## Finding the pressure that gives Ba2CaOsO6 (Fm-3m) a chosen volume per atom

The question is this. At what pressure does the volume per atom of Ba2CaOsO6 (Fm-3m) reach 14.7 Å³, within 0.1 Å³? We answer it with PBE calculations in VASP 6.6.1. The available settings are 0, 3, 6 and 12 GPa. No others can be run.

A first calculation at 0 GPa gives 15.0 Å³. The result so far is too high. Physics gives a guide here: pressure lowers the volume per atom. Following it, we choose 6 GPa and obtain 14.3 Å³. Fit a straight line to the last two points. It meets the target at about 2.6 GPa. So the next run is at 3 GPa, the nearest setting, and gives 14.7 Å³. The target is met, so the search finishes.